Among 16 crystals that contain selenium, the one with a band gap of 1.524 eV, within 0.100 eV, is sought. The band gap is calculated for one candidate at a time with PBEsol+SOC in GPAW. The structures used here were obtained from a previous relaxation with PBEsol.

The candidates are listed below together with their mean atomic masses, which are known in advance.

```
candidate             mean atomic mass (u)
SrLi4Se2Br2 (P4/mmm)                  48.1
BaSe (rock salt)                     108.2
ZnCd3Se4 (Pm)                         89.8
BeCd3Se2S2 (Cmm2)                     71.0
ZnCu2GeSe4 (I-42m)                    72.6
Cs2YAsSe (P-6m2)                     101.7
K2Se (antifluorite)                   52.4
VCu3Se4 (P-43m)                       69.7
Mg2SeS (P3m1)                         39.9
ZrHfSe4 (I-4m2)                       97.6
CsKMgSe2 (P-4m2)                      70.9
MgZnSeS (P3m1)                        50.2
Cd2SeS (R-3m)                         84.0
MgSe2 (Pa-3)                          60.7
Zn4SeS3 (P3m1)                        54.6
ZnCu2SiSe4 (I-42m)                    67.1
```

In earlier results for crystals that contain selenium, the mean atomic mass and the band gap mostly change in opposite directions. This relation, limited to crystals that contain selenium, served as a guide in the search.

1. The calculation for ZrHfSe4, chosen as the first candidate, gives 0.000 eV.
2. A crystal with a lower mean atomic mass is required because the result lies below the target. MgSe2, with a mean atomic mass of 60.7 u, is calculated next and gives 1.586 eV.

This crystal is thus the one sought, and no further candidates were calculated. In total, two runs were made.